**Finding a target volume per atom among crystals of space group P-3m1 that contain nickel**

Starting from 14 crystals of space group P-3m1 that contain nickel, candidates were calculated one by one with EAM in LAMMPS to find one with a volume per atom of 10.83 Å³, within 0.06 Å³. The mean atomic mass of every candidate was already known and is listed below.

<table>
<tr><th>candidate</th><th>mean atomic mass (u)</th></tr>
<tr><td>Fe5Ni</td><td>56.32</td></tr>
<tr><td>FeCoNi2</td><td>58.04</td></tr>
<tr><td>Co3Ni2Cu</td><td>59.62</td></tr>
<tr><td>Ni2Pd</td><td>74.60</td></tr>
<tr><td>FeNi5</td><td>58.22</td></tr>
<tr><td>Fe8CoNi3</td><td>56.81</td></tr>
<tr><td>Co2Ni9Pt</td><td>70.10</td></tr>
<tr><td>Co2NiCu3</td><td>61.20</td></tr>
<tr><td>NiCu5</td><td>62.74</td></tr>
<tr><td>NiCu2Ag</td><td>73.41</td></tr>
<tr><td>Ni2Cu</td><td>60.31</td></tr>
<tr><td>AlNi2</td><td>48.12</td></tr>
<tr><td>FeNi4Pd</td><td>66.17</td></tr>
<tr><td>Fe8Ni3Pt</td><td>68.16</td></tr>
</table>

Earlier results for crystals of space group P-3m1 that contain nickel showed that those with a higher mean atomic mass mostly had a larger volume per atom. This guided the choice of candidates.

1. The first calculation, for Ni2Pd, gave a volume per atom of 12.48 Å³.
2. The value exceeded the target, so the search moved to a lower mean atomic mass, taking Fe5Ni (56.32 u). It gave 11.67 Å³.
3. This was too high, so a crystal with a lower mean atomic mass came next: AlNi2, with a mean atomic mass of 48.12 u. It gave 10.86 Å³.

This was the crystal that had been looked for, and the search ended after three runs.